This part looks for a crystal among 13 crystals of two elements whose volume per atom is 26.701 Å³, with a tolerance of 0.700 Å³. Candidates are calculated one after the other with PBE+D3(BJ), using the unnamed plane-wave code.

The mean atomic mass of each candidate is already known and is listed in the table below.

| candidate | structure | mean atomic mass (u) |
|---|---|---|
| TiS3 | P2_1/m | 36.01 |
| PbSe | I4/mmm | 143.09 |
| AlCo | CsCl type | 42.96 |
| BP | P-6m2 | 20.89 |
| ZrS | rock salt | 61.64 |
| PbS | P4/nmm | 119.63 |
| H2Se | P4mm | 27.00 |
| Rb2As | I4/mmm | 81.95 |
| Na2F | CdI2 type | 21.66 |
| SiO2 | C2/m | 20.03 |
| TiAl3 | Cu3Au type | 32.20 |
| WS2 | P2_1 | 82.65 |
| HfO2 | Pca2_1 | 70.16 |

Previous results for crystals of two elements indicate that the volume per atom is mostly larger where the mean atomic mass is higher. This relation guided the search. Starting with HfO2, the volume per atom comes out as 11.221 Å³. Since the result is below the target, a crystal with a higher mean atomic mass is chosen next. This is PbSe, whose mean atomic mass is 143.09 u, and it gives 28.852 Å³. A straight line through the two latest results points to a mean atomic mass near 134.19 u. The remaining candidate closest to this is PbS (119.63 u). The calculation yields 27.101 Å³. This is within the tolerance of the target, so this crystal is the one that was looked for.